At which biaxial strain in the (100) plane does NbCoRuMo (Pmmm) have a volume per atom of 14.585 Å³, within 0.010 Å³? To find out, we run PET-OMat-S calculations in UPET 0.3.1 at several settings. Calculations are available only at -1, -0.5, 0, +0.5 and +1 %, so the answer has to be chosen from among these settings.

A first calculation at 0 % yields 14.532 Å³. As the value we have is too low, we use the fact that stretching a crystal usually gives it more volume to decide where to go next. This points to +1 %, for which the calculation gives 14.646 Å³. A linear estimate based on the last two runs gives about +0.46 %. The nearest possible setting, +0.5 %, yields 14.588 Å³. Since this lies within the tolerance of the target value, we stop here, having made three runs in total.